For GaTe (single layer), the lattice parameter b is to be brought to 22.6409 Å, within 0.0700 Å, by choice of share of Te replaced by Se. Each run is a calculation with PET-OMat-S in UPET 0.3.1. The set of settings for which results can be obtained is limited to 0, 33.3, 50, 83.3 and 100 %.

First run: 50 %, result 23.2857 Å. This is too high. One run does not show which way to go, so a second run is made at 0 %. It gives 24.0712 Å. A line through the last two points meets the target at about 91 %. The run at 83.3 %, the nearest setting, yields 22.8925 Å. The step was in the right direction but too small. At 100 %, further along, the value is 22.6291 Å. The tolerance is met, so no further run is needed. Interpolation places exactly 22.6409 Å at roughly 99.3 %.